How the volume per atom of Si2GeSn3N8 (Pm) responds to biaxial strain in the (001) plane

The aim is to find the biaxial strain in the (001) plane at which the volume per atom of Si2GeSn3N8 (Pm) reaches 12.99 Å³, within 0.03 Å³. Calculations with PET-MAD-S 1.6 in UPET answer this. Calculations could be carried out at -3.6, -2.4, -1.2 and 0 % and at no other settings.

The first run, at -3.6 %, gives 12.77 Å³. The result so far is too low. It is known that stretching a crystal usually gives it more volume. The next run therefore uses -2.4 %. It gives 12.98 Å³. This is close enough to the target value of 12.99 Å³. The search therefore ends.